For Al2AsP (P3m1), the biaxial strain in the (0001) plane is varied until the in-plane stress comes to 2.82 GPa, within 0.30 GPa. The calculations use r2SCAN in the unnamed code. Calculations are limited to -2, -1, +1 and +2 %.

A first calculation at +2 % yields 3.51 GPa. The search moves to −1 %, because the value is too high and more stretching needs more tensile stress. At −1 % the result is −1.93 GPa. The target lies between the results at −1 % and +2 %, so the next run is at +1 %. It gives 1.82 GPa. The target, 2.82 GPa, lies between the results for +1 % and +2 %, which are adjacent settings. Both miss the tolerance. Closest: +2 % (3.51 GPa). A straight line between the two points gives about +1.6 %.